Which of these 14 crystals of space group P3m1 comes to a volume per atom of 13.84 Å³, within 0.90 Å³? Each is calculated in turn with PBE using VASP. The table below gives the known mean atomic mass of every candidate.

```
candidate,mean atomic mass (u)
B2AsN,27.64
LaY2AlO6,43.97
CdGeAsN,68.49
Ga2InAs2N,69.69
TaNb3SiC3,65.47
LaCuO2,58.61
Mg6Se5S,47.73
W3MoB8,61.16
InBP2,46.89
MgZnHgTe3,112.18
NbSi5C3N3,25.95
GaInBi2,150.63
Mg2TlHgPt2Si2,112.49
Cd2TeO,92.10
```

Within crystals of space group P3m1, earlier results link a higher mean atomic mass to a larger volume per atom in most cases. This points the search to the next candidate.

First comes InBP2, whose volume per atom is 18.36 Å³.

Too high. The next candidate should have a lower mean atomic mass, so we take B2AsN (27.64 u). Its result is 9.91 Å³.

The last two results, joined by a straight line, reach the target at a mean atomic mass of about 36.59 u. Next comes LaY2AlO6, the closest left at 43.97 u, which gives 13.33 Å³.

This crystal is therefore the one sought, and the search ends after three runs.